Among 13 crystals of space group I4/mmm that contain carbon, one with a density of 4.8 g/cm³ within 0.1 g/cm³ is sought. Candidates are calculated one after the other with LDA using CP2K 2026.2.

The following table lists the known mean atomic mass of each candidate.

| candidate | mean atomic mass (u) |
|---|---|
| Si2C | 22.7 |
| Sc2BC2 | 24.9 |
| Zr4Bi4C | 134.8 |
| Ti2CS2 | 34.4 |
| Zr4P4C | 55.6 |
| Sn2CS2 | 62.7 |
| LaC2 | 54.3 |
| YNi2B2C | 40.0 |
| Zr4Sb4C | 96.0 |
| YAg2B2C | 56.4 |
| Zr4CN2 | 57.8 |
| Ti2Te2C | 72.6 |
| YC2 | 37.6 |

The choice of candidates draws on earlier results for crystals of space group I4/mmm that contain carbon, which indicate that a higher mean atomic mass mostly goes together with a higher density. Starting with YNi2B2C, the calculated density is 6.5 g/cm³. Since the result exceeds the target, the next candidate is chosen with a lower mean atomic mass. This is Si2C, with a mean atomic mass of 22.7 u, and its calculation yields 2.4 g/cm³. A straight line through the last two results places the target at a mean atomic mass of about 32.8 u. Of the remaining candidates, Ti2CS2 comes nearest, with 34.4 u, and it gives 3.5 g/cm³. This value is too low, so a crystal with a higher mean atomic mass is considered next: YC2, whose mean atomic mass is 37.6 u. It gives 4.8 g/cm³. The deviation from the target lies within the tolerance. This crystal is accordingly the one sought, found after four runs.